## Identifying a crystal with a given mean nearest-neighbour distance among crystals that contain barium

Among 13 crystals that contain barium, the crystal with a mean nearest-neighbour distance of 3.4400 Å, within 0.0500 Å, was searched for by calculating candidates individually with PBEsol in SIESTA.

For each candidate the mean atomic mass is already available, and the values are listed below.

| candidate | structure | mean atomic mass (u) |
|---|---|---|
| BaCd2As2 | P-3m1 | 102.4 |
| Ba2ZnReO6 | Fm-3m | 62.2 |
| Ba2Si | Pnma | 100.9 |
| BaNb2O6 | P-31m | 46.6 |
| Ba4Sb3 | I-43d | 130.7 |
| BaSrPb2S6 | I-42m | 83.2 |
| Ba2ScTaO6 | Fm-3m | 59.7 |
| BaLi2Ta2O7 | I4/mmm | 52.1 |
| BaFeO3 | cubic perovskite | 48.2 |
| BaNi2GeAs | Cm | 80.5 |
| BaTi2PbO6 | P4/mmm | 53.6 |
| BaSrTiNbO6 | Pmmm | 46.2 |
| Ba2ZrPbO6 | Fm-3m | 66.9 |

Among crystals that contain barium, earlier results show that a higher mean atomic mass generally goes with a larger mean nearest-neighbour distance. This trend guided the choice of candidates.

1. The first candidate, Ba2ScTaO6, gave a mean nearest-neighbour distance of 2.1866 Å.
2. To raise the value, a candidate with a higher mean atomic mass was selected. Ba4Sb3, with 130.7 u, gave 3.4706 Å.

This crystal thus satisfies the target of 3.4400 Å and concludes the search.